Which of 13 calcium vacancies has a defect formation energy of 3.890 eV, within 0.300 eV? The defect formation energy is calculated for one candidate at a time, with PET-OMat-S in UPET 0.3.1.

For each candidate, the outward shift of the neighbours is already known from earlier calculations. The values are:

```
candidate  crystal structure                                       defect  mean outward shift of neighbours (Å)
Ca3In2As4               Pnnm  Ca vacancy (10-fold site), cell of 35 atoms                                -0.016
CaCdO2                 P-4m2                 Ca vacancy, cell of 31 atoms                                 0.299
Ca3Al2Ge2               Immm  Ca vacancy (12-fold site), cell of 34 atoms                                -0.009
SrCa                  P4/mmm                 Ca vacancy, cell of 31 atoms                                 0.004
Ca2BrN                  R-3m                 Ca vacancy, cell of 27 atoms                                 0.254
CaPb3             Cu3Au type                 Ca vacancy, cell of 31 atoms                                -0.106
CaMgO4                P2_1/c                 Ca vacancy, cell of 23 atoms                                 0.254
CaAl2            cubic Laves                 Ca vacancy, cell of 23 atoms                                -0.008
CaAgAs                 P-62m                 Ca vacancy, cell of 26 atoms                                -0.033
CaF2                fluorite                 Ca vacancy, cell of 23 atoms                                 0.165
CaLaSn              P6_3/mmc                 Ca vacancy, cell of 35 atoms                                -0.162
Ca2IN                   R-3m                 Ca vacancy, cell of 27 atoms                                 0.295
CaLiN                   Pnma                 Ca vacancy, cell of 23 atoms                                -0.494
```

Guide for this search: among calcium vacancies, those with a larger outward shift of the neighbours mostly have a higher defect formation energy. This comes from earlier results. The Ca vacancy in CaF2 is calculated first. It gives 13.460 eV. Too high. So the next pick has a smaller outward shift of the neighbours. The Ca vacancy in CaLiN, with -0.494 Å, gives 4.100 eV. This is the crystal that was looked for. The search ends here.